Among 9 crystals that contain zinc, the search looks for a band gap of 1.889 eV, within 0.100 eV. Each candidate receives its own calculation with PBEsol+D3(BJ) in GPAW 26.7.0. A separate method, PBE, supplies the relaxed crystal structures used here. Each candidate comes with a known mean atomic mass, given below.

```
candidate     structure  mean atomic mass (u)
Zn2CuAu         Heusler                  97.8
MgZn2CdS4            Pm                  49.5
Mg2Zn2SiGeO8       Imm2                  29.1
Zn2TeSe           P-4m2                  84.3
MgZnSiO4           Imma                  26.0
ZnTe           wurtzite                  96.5
MgZnGa4O8         F-43m                  35.5
ZnS            wurtzite                  48.7
ZnHg2SeS2          P3m1                 101.6
```

For crystals that contain zinc, earlier results link a higher mean atomic mass to a smaller band gap in most cases. The choice of the next candidate follows this trend. The first result, for MgZnGa4O8, is 2.579 eV. The value is too high, so MgZn2CdS4, with a higher mean atomic mass of 49.5 u, comes next and gives 1.764 eV. A linear estimate from the last two results places the target near a mean atomic mass of 47.4 u. The closest candidate left is ZnS, at 48.7 u, which yields 1.925 eV. The crystal therefore fits the target, which ends the search.